Here we look for a share of Ni replaced by Pt that brings the density of states near the Fermi level of YFeNi4 (P-6m2) to 0.958 states/eV per atom. The tolerance is 0.007 states/eV per atom. The runs use PBEsol in SIESTA 5.4.2. Only a fixed set of settings can be run: 0, 25, 50, 75 and 100 %.

The first try is at 50 %, and it gives 1.000 states/eV per atom.
This is above the target. One point alone shows no direction, so we add a run at 100 %. It gives 0.955 states/eV per atom.
The search ends here, after two runs, since this result meets the target within the tolerance.
Between the runs, interpolation gives about 96.7 % for exactly 0.958 states/eV per atom.